### A target effective electron mass in crystals of space group C2/m that contain nitrogen

The goal: among 10 crystals of space group C2/m that contain nitrogen, find an effective electron mass of 0.31 mₑ. Within 0.01 mₑ is fine. The effective electron mass comes from PBE, run in the unnamed plane-wave code, candidate by candidate. The table below shows the band gap for each candidate. We have these from earlier calculations.

```
candidate,band gap (eV)
AlGa2N3,0.739
Sc4GaN5,0.469
ScAl3Ga2N6,2.786
Sc3Ga2N5,1.173
Y2Sc2InN5,0.757
Ba2SiN2Cl2,2.691
CaMg2AsN,0.648
Sc3InN4,0.832
Sc3Al2N5,0.683
Sc3In2N5,1.600
```

Earlier results for crystals of space group C2/m that contain nitrogen show a pattern. Those with a larger band gap mostly have a larger effective electron mass. We use that to pick the next candidate.

1. For Sc3InN4, the effective electron mass is 0.41 mₑ. That's our starting point.
2. Above target. Next is Sc4GaN5, whose band gap is smaller, at 0.469 eV. We get 0.31 mₑ.

That is close enough to 0.31 mₑ. We are done after two runs.